To find the strain along [001] under uniaxial stress that gives TiO2 (P4_2/mnm) an electronic permittivity of 7.81 within 0.01, I ran a series of PBE calculations with VASP. Only a fixed set of settings could be run, namely -2.4, -1.6, -0.8 and 0 %.

I began at 0 %, which gave 7.92.

Since the first result, taken at the outermost setting, was too high, only one direction was left to explore. The next run used -0.8 % and returned 7.86.

From a straight line through the previous two runs, I estimated about -1.47 %. The nearest setting available was -1.6 %, where the value came out as 7.81.

This falls within the tolerance, and the search was complete.